**Determination of the pressure that sets the minimum direct gap of Mg2ZnCdO4 (R3m)**

Target: a minimum direct gap of 1.578 eV for Mg2ZnCdO4 (R3m), within 0.005 eV. Variable: pressure. Method: WC in SIESTA. Only the settings 0, 1.5, 3 and 4.5 GPa are accessible to the calculations.

Run 1 is made at 0 GPa. Result: 1.507 eV. The first run used the outermost setting and gave a value that is too low. Only settings on one side remain, so the next run uses 1.5 GPa. It gives 1.544 eV. A straight line through the two latest results gives about 2.9 GPa. The nearest setting that can be used is 3 GPa. It gives 1.578 eV. This is within the tolerance of the target, and the search stops after three runs.